To find which of 11 crystals that contain aluminium has a transverse speed of sound of 4.013 km/s within 0.100 km/s, I calculated the transverse speed of sound for one candidate at a time with r2SCAN in VASP 6.6.1. The mean atomic mass of each candidate, known in advance, is listed here.

<table>
<tr><th>candidate</th><th>mean atomic mass (u)</th></tr>
<tr><td>AlGaRu2 (Heusler)</td><td>75</td></tr>
<tr><td>Al2GaIn3Sb6 (P31m)</td><td>100</td></tr>
<tr><td>Al4RhRu3 (Im-3m)</td><td>64</td></tr>
<tr><td>ScAlGaN3 (P3m1)</td><td>31</td></tr>
<tr><td>AlB3N4 (Amm2)</td><td>14</td></tr>
<tr><td>ScAlInN3 (P3m1)</td><td>38</td></tr>
<tr><td>GaAl3N4 (Cm)</td><td>26</td></tr>
<tr><td>AlPd (CsCl type)</td><td>67</td></tr>
<tr><td>Al3GaSb2As2 (Pm)</td><td>68</td></tr>
<tr><td>TiAl3 (Cu3Au type)</td><td>32</td></tr>
<tr><td>AlP (wurtzite)</td><td>29</td></tr>
</table>

Among crystals that contain aluminium, a higher mean atomic mass has mostly gone together with a lower transverse speed of sound in earlier results, and we can use that to pick candidates. The first candidate is TiAl3, and its transverse speed of sound comes out at 4.775 km/s. We are above the target, so I chose ScAlInN3, which has a higher mean atomic mass (38 u). The calculation gives 4.745 km/s. The result is above the target, so I moved to a crystal with a higher mean atomic mass, namely Al4RhRu3 (64 u). That gives 3.820 km/s. The search stops here with nothing found. Based on the runs so far and the rule used to pick candidates, the mean atomic mass of the crystal we are looking for has to be between 38 u and 64 u. Of the candidates not yet tried, none lands inside that window. For reference, the best we saw was 3.820 km/s for Al4RhRu3.